Which biaxial strain in the (0001) plane gives MoSeS (P-6m2) the wanted maximum zone-centre phonon frequency without LO shift

This exercise finds the biaxial strain in the (0001) plane giving MoSeS (P-6m2) a maximum zone-centre phonon frequency without LO shift of 465.34 cm⁻¹, within 0.80 cm⁻¹. All runs are LDA calculations in CP2K 2026.2. Only the settings -0.75, 0, +0.75 and +1.5 % are available for runs.

At 0 %, the first calculation yields 463.82 cm⁻¹.
The result falls short of the target. A second run at +0.75 % is needed to see the trend, and it yields 459.67 cm⁻¹.
The result moved away from the target, so we switch to -0.75 % on the other side and get 467.75 cm⁻¹.
No available setting meets the target of 465.34 cm⁻¹. It lies between the results for the neighbouring settings -0.75 % and 0 %, but both miss the tolerance. The best of the two is 0 %, which gives 463.82 cm⁻¹. Linear interpolation places the target near -0.29 %.